Search among crystals of the CdI2 type for a given lattice parameter a

The question is which of 12 crystals of the CdI2 type reaches a lattice parameter a of 4.318 Å, within 0.030 Å. Each candidate is calculated in turn, with rVV10 in the unnamed code. The table gives the known mean atomic mass of each candidate.

```
candidate	mean atomic mass (u)
HfSe2	112
VTe2	102
CdI2	122
TiTe2	101
VS2	38
CrS2	39
GeCl2	48
NbS2	52
Se2C	57
TiCl2	40
TaSe2	113
TaS2	82
```

Earlier results for crystals of the CdI2 type show a trend. Those with a higher mean atomic mass mostly have a larger lattice parameter a. This guides the choice of candidates. CrS2 is calculated first. The lattice parameter a is 3.372 Å. This is too low. The next choice is CdI2, whose mean atomic mass is higher, at 122 u. It gives 4.312 Å. It matches 4.318 Å within the tolerance. The search ends with this crystal.